We search for the biaxial strain in the (0001) plane that brings the mean nearest-neighbour distance of C (P6_3/mmc) to 1.4129 Å, with a tolerance of 0.0010 Å. Each run uses rev-vdW-DF2 in Quantum ESPRESSO. The calculations can be set up for the following settings and no others: -1, -0.5, 0, +0.5 and +1 %.

We start at 0 % and obtain 1.4232 Å. So far the result is too high. We know that stretching a crystal usually moves its atoms apart. This points to −0.5 % as the next setting, which gives 1.4161 Å. Still on the same side of the target, we go on to −1 %. This gives 1.4090 Å. Both neighbouring settings, −1 % and −0.5 %, miss the tolerance, although the target of 1.4129 Å lies between their results. The search therefore reports −0.5 % as the closest, with 1.4161 Å. Interpolating linearly between the two results gives an estimate of about −0.73 %.